This section reports on a search among 12 crystals of space group Fm-3m for one with a band gap of 1.307 eV, with a tolerance of 0.100 eV. Each candidate is calculated in turn with PBE in Elk. The structures used here were relaxed beforehand with PBEsol.

For all candidates the mean atomic mass is available in advance. The values are as follows.

| candidate | mean atomic mass (u) |
|---|---|
| CuPt7 | 178.6 |
| Cs2SnCl6 | 66.4 |
| Li3As | 23.9 |
| Ba2TaAlO6 | 57.9 |
| Ba2ZrSnO6 | 58.1 |
| Cs2AgBiBr6 | 106.2 |
| Cs2SnBr6 | 96.0 |
| NiW3 | 152.6 |
| In3Ge | 104.3 |
| Ba3Li | 104.7 |
| LiPt7 | 171.6 |
| HfTiPb2O6 | 73.7 |

Among crystals of space group Fm-3m, earlier results indicate that a higher mean atomic mass mostly goes with a smaller band gap. The selection of candidates is guided accordingly. The search started from In3Ge, for which the calculated band gap is 0.000 eV. As the value is too low, the search moved to a lower mean atomic mass, taking Ba2ZrSnO6 (58.1 u). The outcome was 4.101 eV. From a linear estimate through the last two points, a mean atomic mass of about 89.6 u is expected to meet the target. Cs2SnBr6, with 96.0 u, lies closest, and it gave 1.340 eV. This identifies the crystal sought, and no further candidates need to be examined.